This section describes a search over 13 crystals that contain tantalum. The target is a bulk modulus of 269.82 GPa, with a tolerance of 6.00 GPa, and each bulk modulus is computed with PET-MAD-S 1.6 in UPET 0.3.1, one candidate at a time. We start from results that are already available. Earlier calculations give the following values of formation energy for the candidates.

| candidate | structure | formation energy (eV/atom) |
|---|---|---|
| TaVSi | P3m1 | 0.045 |
| TaWMo3P5 | P3m1 | −0.691 |
| Ta2NbN3 | Imm2 | −1.361 |
| TiTa2Nb3N6 | Cm | −1.288 |
| TaNb2CN2 | P3m1 | −1.077 |
| TaNb6 | I4/mmm | −0.001 |
| ZrTaSi2Ge2 | P2 | −0.412 |
| Ta5W3 | P2/m | −0.068 |
| Ta2WCN2 | Pm | −0.695 |
| TaV2C3 | Immm | −0.623 |
| TaAlCN | P3m1 | −0.677 |
| TaW2N3 | P-6m2 | −0.539 |
| TaNb3WC5 | R3m | −0.526 |

In crystals that contain tantalum, as earlier results show, the bulk modulus mostly decreases as the formation energy becomes higher. This served as our guide in the search. Our first candidate, TaW2N3, gives a bulk modulus of 304.59 GPa. To bring the value down, we take ZrTaSi2Ge2, which has a higher formation energy (−0.412 eV/atom). This gives 132.99 GPa. A straight-line estimate through the latest two results gives a formation energy of about −0.513 eV/atom. Of the candidates not yet calculated, TaNb3WC5 lies nearest, at −0.526 eV/atom, and yields 266.97 GPa. Since this crystal meets the target, we stop here.